Calculations with PBE in the unnamed code serve to find the pressure that brings the maximum zone-centre phonon frequency without LO shift of Al3GaIn2N6 (P3m1) to 793.2 cm⁻¹, to within 3.0 cm⁻¹. Calculations are available only at 0, 2.5, 5 and 10 GPa, so the answer must be chosen from these settings.

In the first run, at 0 GPa, the value obtained is 787.7 cm⁻¹. The value from the first run, made at a limiting setting, falls below the target. The search therefore continues on the only side left, where 5 GPa gives 814.1 cm⁻¹. The runs at 0 GPa and 5 GPa fall on either side of the target. A run at 2.5 GPa, lying between the two, gives 801.1 cm⁻¹. Neither 0 GPa nor 2.5 GPa reaches 793.2 cm⁻¹ within the tolerance, although their results enclose it and the two settings are neighbours. The better of them is 0 GPa, giving 787.7 cm⁻¹. A straight line between their results meets the target at about 1.0 GPa.

For reference, the runs described above are listed below in the order of execution.

```
pressure (GPa),"max. phonon at Γ, no LO shift (cm⁻¹)"
0,787.7
5,814.1
2.5,801.1
```